We want the biaxial strain in the (0001) plane at which the band gap of AlInO3 (R3c) reaches 3.95 eV, within 0.01 eV. HSE06@PBE calculations in GPAW answer this. PBEsol provides the relaxed structures. The calculations here start from them. Our data set gives results at 0, +0.75, +1.5 and +2.25 % only.

The search starts at 0 %, with a result of 4.03 eV.
The first run used a setting at one end of the range and gave a value that is too high. Only settings on one side remain. The next run therefore uses +0.75 %, which gives 3.95 eV.
We are within the tolerance now, and the search stops after two runs.